This page tracks a search: what biaxial strain in the (001) plane brings the mean nearest-neighbour distance of GeSn2C (I2_12_12_1) to 2.2693 Å, to within 0.0010 Å? The calculations use PET-OMAD-S in UPET. Only 0, +1.2, +2.4 and +3.6 % are available as settings for the runs.

Our first run uses 0 % and returns 2.2477 Å. The current value is too low. Physics tells us that stretching a crystal usually moves its atoms apart. On that basis we pick +2.4 % next and get 2.2626 Å. Fitting a straight line to the last two runs puts the target near +3.5 %. We take +3.6 %, the closest setting, which yields 2.2688 Å. That is close enough to the target of 2.2693 Å, and the search ends.